At what biaxial strain in the (001) plane does the mean nearest-neighbour distance of InAg6Sn (P4/mmm) come to 2.891 Å, give or take 0.009 Å? This search answers the question with MACE-MPA-0 calculations run in MACE 0.3.16. Runs are available at -4.5, -3, -1.5 and 0 % and at no other settings.

The first run, at -4.5 %, gives 2.868 Å. The value obtained so far is too low. Since stretching a crystal usually moves its atoms apart, the next run uses -1.5 %, which gives 2.957 Å. We next run at -3 %, which lies between -4.5 % and -1.5 %, since the target falls between their results. The outcome is 2.913 Å. We therefore have to stop without a setting that meets the target. The results for -4.5 % and -3 % bracket the target of 2.891 Å, but both miss the tolerance. -3 % comes closest, giving 2.913 Å. A straight line between the two results crosses the target at about -3.7 %.